Tuning the lattice parameter a of K2Sr8Si3S5 (Fmm2) by pressure

The pressure at which the lattice parameter a of K2Sr8Si3S5 (Fmm2) equals 12.0894 Å within 0.0080 Å is sought. Calculations are carried out with PBE in SIESTA. The available settings are limited to 0, 0.5, 1 and 1.5 GPa, and no runs are possible at other values.

The initial setting is 0 GPa, for which the calculation gives 12.2499 Å.

The value obtained so far is too high. Since pressure usually shortens the lattice parameters, the next run is made with 0.5 GPa, which gives 12.1964 Å.

From a linear estimate based on the last two results, the target is expected near 1.50 GPa. The closest setting that can be used is 1.5 GPa, where 12.0924 Å is obtained.

The target is thereby met within the tolerance, so no further runs are made.